Among 11 crystals that contain sulfur, a crystal is sought whose maximum zone-centre phonon frequency without LO shift is 361.2 cm⁻¹, within 10.0 cm⁻¹. Each candidate is calculated in turn with r2SCAN, using VASP 6.6.1. The mean nearest-neighbour distance of every candidate is known from previous calculations and is tabulated as follows.

| candidate | structure | mean nearest-neighbour distance (Å) |
|---|---|---|
| IrS2 | rutile | 2.33 |
| Hg2SeS | R3m | 2.60 |
| MgCr2S4 | spinel | 2.42 |
| CdHg2Te2S | P3m1 | 2.70 |
| BaPbSO6 | F-43m | 1.88 |
| Cu2S | P4_32_12 | 2.27 |
| MgCdS2 | P4/mmm | 2.67 |
| Ba2SeS | P4/mmm | 3.28 |
| IrSbS | P2_13 | 2.48 |
| GeSnTeS | R3m | 2.76 |
| Au3AsS3 | R3m | 2.28 |

Among crystals that contain sulfur, a larger mean nearest-neighbour distance has in earlier results mostly gone with a lower maximum zone-centre phonon frequency without LO shift. The search makes use of this.

1. Starting with MgCdS2, the result is 281.5 cm⁻¹.
2. The result falls short of the target, so the search turns to a smaller mean nearest-neighbour distance. With IrSbS, whose mean nearest-neighbour distance is 2.48 Å, the value is 359.3 cm⁻¹.

The crystal therefore meets the requirement, and the search stops after two runs.